# Searching among crystals that contain arsenic for a crystal with a chosen elastic constant C33

This search looks among 10 crystals that contain arsenic for an elastic constant C33 of 377.9 GPa within 3.0 GPa. Each candidate is calculated in turn with PBEsol in GPAW 26.7.0. Each candidate's mean nearest-neighbour distance, taken from earlier calculations, appears in the following table.

| candidate | mean nearest-neighbour distance (Å) |
|---|---|
| Al2SbAs (P3m1) | 2.52 |
| BAs (wurtzite) | 2.06 |
| SrLiAs (P-6m2) | 2.79 |
| AlAs (wurtzite) | 2.46 |
| ZnSnAs2 (I-42d) | 2.49 |
| InAs (wurtzite) | 2.63 |
| Al4Sb3As (I-42m) | 2.55 |
| GaAs (wurtzite) | 2.46 |
| CuAsS2 (P3m1) | 2.31 |
| BaHgAsF (P4/nmm) | 2.73 |

For crystals that contain arsenic, earlier results indicate that elastic constant C33 mostly falls where mean nearest-neighbour distance is larger. The search uses this to pick candidates.

The first candidate is CuAsS2, with an elastic constant C33 of 156.2 GPa. Too low. Next is BAs, whose mean nearest-neighbour distance of 2.06 Å is smaller, with a result of 377.2 GPa. Here the result is within the tolerance around the target 377.9 GPa, so this is the crystal sought.